Which of 12 crystals that contain silver has an elastic constant C33 of 121.72 GPa, within 9.00 GPa? We calculate the elastic constant C33 one candidate at a time with PET-OMat-S in UPET 0.3.1.

The candidates and their formation energy, as obtained in earlier calculations, are:

```
candidate,formation energy (eV/atom)
Fe2Co4AgSi (R-3m),-0.05
Ag2PdH4 (I4/mmm),0.15
TiAlAg2 (P4/mmm),-0.04
AgAu2Bi (P-6m2),0.05
NaAgB2C2 (P-3m1),0.16
Mg2In3Ag3 (P-6m2),-0.10
Nb2AgRu3 (R-3m),0.23
AlCoAg (P3m1),0.06
Ag3Rh (P-6m2),0.13
In8Ni2AgAu (P422),-0.07
NbAlAgRu (I-4m2),-0.01
AlAgTe2 (P-3m1),-0.20
```

Earlier results for crystals that contain silver show that a higher formation energy mostly goes with a higher elastic constant C33, which guides the choice of candidates.

1. Starting with NbAlAgRu, we obtain an elastic constant C33 of 192.56 GPa.
2. The result exceeds the target. We turn to Mg2In3Ag3, whose formation energy is lower at -0.10 eV/atom, and obtain 98.58 GPa.
3. Drawing a straight line through the last two results suggests a formation energy near -0.08 eV/atom. The nearest remaining candidate is In8Ni2AgAu (-0.07 eV/atom), giving 96.00 GPa.
4. The rule of thumb fails for In8Ni2AgAu, whose result moved away from the target. The formation energy alone does not decide the outcome. Since the value lies below the target, we choose TiAlAg2, a crystal with a higher formation energy (-0.04 eV/atom). It returns 113.76 GPa.

This crystal meets the target of 121.72 GPa within the tolerance, so the search stops here.